Target: mean nearest-neighbour distance = 2.78 Å ± 0.02 Å. Candidates: 12 crystals with the half-Heusler structure. Method: PET-MAD-S 1.6 in UPET, one candidate per run. Known mean atomic mass of the candidates:

| candidate | mean atomic mass (u) |
|---|---|
| LiCdAs | 64.76 |
| TiRuTe | 92.18 |
| InAgSn | 113.80 |
| LiZnSb | 64.69 |
| ZnAgP | 68.07 |
| TiCoSb | 76.19 |
| CaHF | 20.03 |
| MgAuSn | 113.33 |
| ZnHF | 28.46 |
| TiNiSi | 44.88 |
| LiMgSn | 49.98 |
| SnNF | 50.57 |

In earlier results for crystals with the half-Heusler structure, the mean nearest-neighbour distance mostly rises with the mean atomic mass: a higher mean atomic mass goes with a larger mean nearest-neighbour distance. The candidates are chosen accordingly.

LiZnSb is calculated first. Its mean nearest-neighbour distance is 2.74 Å. Too low. Next: ZnAgP, with a higher mean atomic mass (68.07 u). Result: 2.57 Å. Contrary to the guide, ZnAgP moves the result away from the target. The mean atomic mass is therefore not the only factor, and the search goes on. Since the value lies below the target, TiCoSb is chosen for its higher mean atomic mass of 76.19 u. It yields 2.53 Å. Deviation: the result for TiCoSb lies further from the target, although its mean atomic mass suggested otherwise. The mean atomic mass is not decisive by itself. The search is continued. Since the value lies below the target, MgAuSn is chosen for its higher mean atomic mass of 113.33 u. It yields 2.79 Å. This is the crystal sought. The search is complete after four runs.